Which of 12 crystals that contain indium reaches a product of resistivity and mean free path of 14.2 ×10⁻¹⁶ Ω m², within 0.2 ×10⁻¹⁶ Ω m²? Each candidate is calculated in turn with PBEsol in the unnamed code.

Earlier calculations give the Fermi velocity of each candidate, as listed in the table below.

| candidate | mean Fermi velocity (×10⁵ m/s) |
|---|---|
| InCuAg (half-Heusler) | 11.786 |
| InNiAu2 (I-4m2) | 6.646 |
| YInCu2 (Heusler) | 6.844 |
| Ti2InW (P4/mmm) | 3.368 |
| InCuAuPd (P3m1) | 8.144 |
| InAg2Sb (P-6m2) | 9.369 |
| InAg3 (P-3m1) | 10.698 |
| Ti2In (I4/mmm) | 2.578 |
| GaInSbN (R3m) | 5.282 |
| InAgAuSn (P3m1) | 10.576 |
| InAg (P-3m1) | 10.194 |
| InAgAuPd (P3m1) | 8.672 |

In crystals that contain indium, as earlier results show, the product of resistivity and mean free path mostly falls as the Fermi velocity rises, being smaller where the Fermi velocity is higher, and the choice follows this.

For GaInSbN, the first candidate, the product of resistivity and mean free path comes out as 34.0 ×10⁻¹⁶ Ω m².

Since the result is too high, InCuAg is taken next, with its higher Fermi velocity of 11.786 ×10⁵ m/s. It gives 7.8 ×10⁻¹⁶ Ω m².

A linear estimate from the last two results places the target near a Fermi velocity of 10.197 ×10⁵ m/s. The closest remaining candidate is InAg (10.194 ×10⁵ m/s), which gives 8.9 ×10⁻¹⁶ Ω m².

The result is too low, which points to a lower Fermi velocity. The next candidate is therefore InAgAuPd, with a Fermi velocity of 8.672 ×10⁵ m/s, and it gives 12.8 ×10⁻¹⁶ Ω m².

A straight line through the last two results puts the target at a Fermi velocity of about 8.126 ×10⁵ m/s. Of the crystals left, InCuAuPd comes nearest, at 8.144 ×10⁵ m/s, and gives 11.3 ×10⁻¹⁶ Ω m².

The rule of thumb fails for InCuAuPd, whose result moved away from the target, so more than the Fermi velocity is at work. The search goes on. Since the result is too low, YInCu2 is taken next, with its lower Fermi velocity of 6.844 ×10⁵ m/s. It gives 14.2 ×10⁻¹⁶ Ω m².

The result meets the target of 14.2 ×10⁻¹⁶ Ω m² within the tolerance, so this is the crystal sought.